The goal is a crystal with a density of 8.5 g/cm³. A deviation of up to 0.2 g/cm³ is accepted. There are 12 crystals of space group P-3m1 that contain nitrogen to choose from. We calculate them one by one with LDA in VASP 6.6.1. The mean atomic mass of each candidate is already known. The table lists it.

| candidate | mean atomic mass (u) |
|---|---|
| MgBe2N2 | 14 |
| ZrHfN2 | 74 |
| Ti4Ta2CN | 72 |
| Sc2VN3 | 30 |
| Ti4Nb2CN | 50 |
| Zr2WN3 | 68 |
| Zr3CN2 | 52 |
| Ti4V2CN | 40 |
| Zr2RuN3 | 54 |
| Ti2NbVCr2N6 | 36 |
| Ti3CN2 | 31 |
| TiMoN2 | 43 |

In earlier results for crystals of space group P-3m1 that contain nitrogen, the mean atomic mass and the density mostly rise together. A higher mean atomic mass thus points to a higher density. This guides the choice. The first candidate is MgBe2N2. Its density comes out at 3.2 g/cm³. Since the result is too low, Zr2RuN3 comes next. Its mean atomic mass of 54 u is higher. The calculation gives 8.4 g/cm³. This crystal meets the target of 8.5 g/cm³. No more candidates need testing.